Identifying a crystal with a chosen maximum zone-centre phonon frequency without LO shift among crystals that contain zinc

Which of 13 crystals that contain zinc has a maximum zone-centre phonon frequency without LO shift of 323 cm⁻¹, within 20 cm⁻¹? We calculate the maximum zone-centre phonon frequency without LO shift one candidate at a time with SevenNet-0 in SevenNet. Earlier calculations give the volume per atom of each candidate:

| candidate | volume per atom (Å³) |
|---|---|
| ZnCdSnO4 (Imma) | 13.4 |
| ZnPbSe2 (R-3m) | 24.3 |
| ZnAgSbO4 (I-4) | 17.1 |
| ZnCdO2 (P-4m2) | 14.6 |
| TiZnCu2Se4 (I-42m) | 22.7 |
| Zn4Te2SeS (C2/m) | 21.1 |
| Zn2GaPt (F-43m) | 15.3 |
| Mg2Zn3Cd3O8 (P3m1) | 14.0 |
| Zn3CdO4 (Cm) | 13.5 |
| ZnSnO2 (P3m1) | 16.2 |
| ZnCuIN (R3m) | 18.2 |
| Zn2AlGa3O8 (R-3m) | 10.5 |
| Y4ZnAs4O (P-43m) | 22.7 |

Guided by earlier results for crystals that contain zinc, in which the maximum zone-centre phonon frequency without LO shift is mostly lower where the volume per atom is larger, the search proceeds accordingly. We start with ZnPbSe2, which gives 157 cm⁻¹. Since the value lies below the target, we choose Zn4Te2SeS, a crystal with a smaller volume per atom (21.1 Å³). It returns 167 cm⁻¹. To raise the result, the search moves to a smaller volume per atom with ZnAgSbO4 (17.1 Å³), which gives 698 cm⁻¹. To lower the result, the search moves to a larger volume per atom with ZnCuIN (18.2 Å³), which gives 348 cm⁻¹. The search ends without a match. The results so far and the guiding rule place the wanted crystal at a volume per atom between 18.2 Å³ and 21.1 Å³, yet no untried candidate lies in that interval. The closest result, 348 cm⁻¹, belongs to ZnCuIN.